Target: a volume per atom of 12.38 Å³ for YSc4InN6 (Cm), within 0.02 Å³. Parameter: biaxial strain in the (100) plane. Method: r2SCAN in VASP. Only the settings -1, 0, +1 and +2 % can be run.

A first calculation at −1 % yields 12.07 Å³. The current result is too low. Since stretching a crystal usually gives it more volume, the next run uses +1 %, on the side this indicates. It gives 12.38 Å³. This meets the target of 12.38 Å³ within the tolerance, and the search stops here.